Tuning the minimum direct gap of Al2GaInO6 (R3) by biaxial strain in the (0001) plane

Target: a minimum direct gap of 2.862 eV for Al2GaInO6 (R3), with a tolerance of 0.020 eV. The setting to vary is the biaxial strain in the (0001) plane, and the calculations use PBE in VASP 6.6.1. The settings available for the runs are -1.6, -0.8, 0, +0.8 and +1.6 %, and no others.

The first run, at -1.6 %, gives 3.340 eV.

The value from the first run, made at the extreme setting, is too high. With only one direction left, we take -0.8 % next. The result is 3.238 eV.

From the last two runs, a linear estimate points to +2.15 %. Rounding to the nearest available setting, we run at +1.6 % and obtain 2.864 eV.

The result matches the target within the tolerance, so we stop here.